Which of 13 crystals of space group Cm has a volume per atom of 20.8 Å³, within 0.7 Å³? We calculate the volume per atom with PET-MAD-S 1.6 in UPET, one candidate at a time.

Each candidate comes with a known mean atomic mass, shown in this table.

```
candidate       mean atomic mass (u)
Mg2ZnCd2Hg3Te8                122.59
SiGe2Sn                        73.01
Al3Ga3BiSb3As2                 84.52
Al2In4SbP5                     65.82
Mg2Hg2TeSe3                   101.79
BaMgCl2F2                      45.09
Si5Sn3                         62.07
SiGeN2O                        28.95
ZrHfTi2Si8                     49.18
AlBSbAs                        58.62
Al5Ga3Sb4As4                   70.68
GaIn2B3N6                      34.65
Al2In3Sb4As                    96.04
```

We pick candidates with one trend in mind. In earlier results for crystals of space group Cm, a higher mean atomic mass mostly came with a larger volume per atom.

1. For SiGe2Sn, our first candidate, the calculation gives 25.0 Å³.
2. Since we are above the target, we move to a lower mean atomic mass and try AlBSbAs, with a mean atomic mass of 58.62 u. This gives 20.8 Å³.

This is within the tolerance, so this crystal is the one we were looking for.